This search looked for the pressure that gave CaMg2Sb2 (P-3m1) an isotopically pure lattice thermal conductivity at 300 K of 5.3 W/(m K), within 0.1 W/(m K). The isotopically pure lattice thermal conductivity at 300 K was calculated with PET-OMAD-S, using UPET 0.3.1. For this question, the available settings were 0, 1, 2 and 3 GPa, and each run used one of these values.

The first run, at 0 GPa, gave 4.5 W/(m K). The value from the first run was too low, and that run had been made at one end of the range of settings. This left only settings on one side, and of these 1 GPa was run next, giving 5.3 W/(m K). This met the target of 5.3 W/(m K) within the tolerance, so the search was complete.